Among 10 crystals that contain nitrogen, one with an elastic constant C11 of 538.2 GPa, within 10.0 GPa, is sought. Calculations use PBEsol in the unnamed plane-wave code, one candidate per run. For each candidate, formation energy is already available from earlier calculations:

| candidate | formation energy (eV/atom) |
|---|---|
| Ga2In4As3N3 (P3m1) | 0.05 |
| Zr2Ta2VN5 (P-6m2) | -1.34 |
| WN (wurtzite) | -0.21 |
| Zr3HfN4 (Pm-3m) | -1.92 |
| Ti3CrN4 (P-6m2) | -1.34 |
| TiTa3N2 (P3m1) | -1.10 |
| TiAlN2 (P-4m2) | -1.29 |
| VW3CN3 (P3m1) | -0.50 |
| Zr2RuN (P6_3/mmc) | -1.02 |
| HfNb5N6 (P-6m2) | -1.40 |

For crystals that contain nitrogen, earlier results show that those with a higher formation energy mostly have a lower elastic constant C11. The next candidate is chosen on this basis.

First run: Zr3HfN4, giving 612.0 GPa. The last value is too high. Moving to a higher formation energy, the next candidate is HfNb5N6, with -1.40 eV/atom. It gives 605.8 GPa. The result is above the target, so the next candidate has a higher formation energy: TiTa3N2, at -1.10 eV/atom. It gives 443.4 GPa. From a straight line through the two latest results, the target corresponds to a formation energy of about -1.28 eV/atom. The next candidate is TiAlN2, at -1.29 eV/atom, with a result of 342.7 GPa. The value for TiAlN2 is further from the target than before, which the rule of thumb does not predict. Other factors besides the formation energy apply, and the search proceeds. To raise the value, a crystal with a lower formation energy is taken: Zr2Ta2VN5, at -1.34 eV/atom. Its result is 537.1 GPa. This is the crystal sought, and the search ends.